# Finding the biaxial strain in the (11-20) plane that gives SiC (P6_3mc) a target mean nearest-neighbour distance

Which biaxial strain in the (11-20) plane brings the mean nearest-neighbour distance of SiC (P6_3mc) to 1.8916 Å, within 0.0009 Å? The answer is sought with PBEsol in the unnamed plane-wave code. Calculations are available only at the following settings: 0, +1, +2 and +3 %.

A first calculation at 0 % yields 1.8852 Å. So far the result is too low. It is known that stretching a crystal usually moves its atoms apart. The search therefore continues with +1 % and obtains 1.8914 Å. With this value inside the tolerance, no further runs are needed.